For NiCu2Ag3Sn2 (R3m), the lattice parameter a depends on the pressure. The aim is a lattice parameter a of 4.42 Å, within 0.01 Å. We calculate it with PBEsol in VASP 6.6.1. The choice of setting is limited. A run can be made at 0, 4, 8, 12 and 16 GPa only.

We begin at 0 GPa. The result is 4.45 Å.

So far the result is too high. It is known that pressure usually shortens the lattice parameters. The search therefore moves to 4 GPa. The value there is 4.41 Å. That value falls within the tolerance, and the search stops here.